I looked for the biaxial strain in the (001) plane at which the density of Ga4BiSb3 (P-43m) comes to 5.928 g/cm³, within 0.006 g/cm³, using PET-OMAD-S in UPET 0.3.1. Settings other than 0, +0.8, +1.6 and +2.4 % cannot be run.

At 0 %, the first run gives 6.053 g/cm³.

The value so far is too high. Since stretching a crystal usually lowers its density, the next run was +0.8 %, which gave 6.010 g/cm³.

Drawing a straight line through the last two results puts the target near +2.33 %. I ran the nearest setting, +2.4 %, and got 5.927 g/cm³.

This meets the target of 5.928 g/cm³ within the tolerance, and the search stops after three runs.